We search 11 films that contain selenium for one with an electron affinity of 3.72 eV, give or take 0.04 eV, running PBE in CP2K for one candidate at a time. We take structures that were relaxed beforehand with PBEsol, not with the method of these calculations. Earlier calculations supply the band gap of the candidates. They appear in the following table.

| candidate | crystal structure | film | band gap (eV) |
|---|---|---|---|
| Ge4Sn2Te3Se3(010) | Cm | 6.3 Å | 0.512 |
| InCuSe2(110) | I-42d | 8.2 Å | 0.696 |
| OsSe2(001) | Pa-3 | 5.9 Å | 0.229 |
| BaSeO3(010) | P2_1/m | 11.3 Å | 3.489 |
| ZnHgSeS(11-20) | R3m | 4.1 Å | 1.787 |
| ZrHfSe4(100) | I-4m2 | 7.9 Å | 0.382 |
| CdPbSe2(100) | Pmn2_1 | 4.0 Å | 1.032 |
| Zn4CdSe5(11-20) | R3m | 8.1 Å | 1.869 |
| LiAsSe2(110) | C2/m | 5.4 Å | 0.426 |
| Pt2TeSe2S(010) | Cm | 3.8 Å | 0.573 |
| HgSe(10-10) | P3_121 | 6.1 Å | 0.808 |

Among films that contain selenium, a larger band gap mostly goes with a smaller electron affinity, according to earlier results. The search uses this to pick candidates. Starting candidate LiAsSe2(110). Result: 4.69 eV. That is too high, so we move to a crystal with a larger band gap: Zn4CdSe5(11-20), at 1.869 eV. It gives 3.74 eV. This crystal is the one the search looks for, so it stops here.